## A search over the biaxial strain in the (001) plane for a given mean nearest-neighbour distance of ZrHfO4 (P-4m2)

Task: find the biaxial strain in the (001) plane that gave ZrHfO4 (P-4m2) a mean nearest-neighbour distance of 2.079 Å, to within 0.001 Å. The calculations were done with PET-OMat-S in UPET. Runs could be carried out only at -1, 0, +1 and +2 %, so the search was restricted to these settings.

The search started with a run at 0 %, which gave 2.069 Å. Given a value that was too low, and given that stretching a crystal usually moves its atoms apart, the search moved to +1 %. The calculation returned 2.079 Å. The value was within the tolerance of the target, which ended the search.